The aim is a crystal among 11 crystals that contain molybdenum whose formation energy is −2.45 eV/atom, within 0.08 eV/atom. The formation energy is obtained with PBE in VASP for one candidate after another.

The candidates and their known mean atomic masses are:

```
candidate,structure,mean atomic mass (u)
RuMoN2,P-6m2,56.3
TiNb2MoN4,P-3m1,48.2
TaWMoC3,P3m1,82.8
CsScMo2O8,P-3m1,41.5
TiMoSi2,Pmn2_1,50.0
Co2MoAs12,C2/c,74.2
WMoO4,Cmmm,57.3
Mn2Mo4B,Fd-3m,72.1
GaMo4Te8,F-43m,113.4
Al5CuMo2,P4/mmm,48.8
AlInMo6,Pm-3,89.7
```

The choice among crystals that contain molybdenum is guided by earlier results. Within crystals that contain molybdenum, a higher mean atomic mass mostly comes with a higher formation energy.

A first calculation for WMoO4 yields −1.89 eV/atom. The result exceeds the target. CsScMo2O8, whose mean atomic mass is lower at 41.5 u, follows and gives −2.48 eV/atom. The crystal matches the target of −2.45 eV/atom. The search ends after two runs.